# Selecting among crystals that contain oxygen by elastic constant C11

The search covers 10 crystals that contain oxygen for an elastic constant C11 of 196.97 GPa ± 20.00 GPa. Each candidate is calculated separately with vdW-DF-C09 in SIESTA 5.4.2. The table lists the volume per atom of every candidate, taken from earlier calculations.

\begin{tabular}{lrr}
\hline
candidate & structure & volume per atom (Å³) \\
\hline
HfO2 & I4\_1/amd & 13.92 \\
HfCdMoO6 & P312 & 12.56 \\
RuO2 & Pa-3 & 9.40 \\
YGaO3 & cubic perovskite & 11.07 \\
SiO2 & I4\_1/amd & 8.76 \\
Ba2CaWO6 & I4/m & 14.70 \\
HfTiPb2O6 & P4/mmm & 13.08 \\
Ag2O & Pn-3m & 17.70 \\
In2O3 & P-3m1 & 12.53 \\
Na2O & Pn-3m & 21.07 \\
\hline
\end{tabular}

Among crystals that contain oxygen, a larger volume per atom has mostly gone with a lower elastic constant C11 in earlier results. The search uses this to choose candidates.

The first candidate is Na2O, with an elastic constant C11 of 25.53 GPa. Ag2O follows, chosen for its smaller volume per atom of 17.70 Å³. Result: 84.80 GPa. The last two results, joined by a straight line, point to a volume per atom of about 11.32 Å³. Next is YGaO3 (11.07 Å³): 358.20 GPa. Estimating linearly, the target corresponds to a volume per atom of about 14.98 Å³. Ba2CaWO6, at 14.70 Å³, is run next and gives 207.94 GPa. The result lies within the tolerance, so the search stops at this crystal.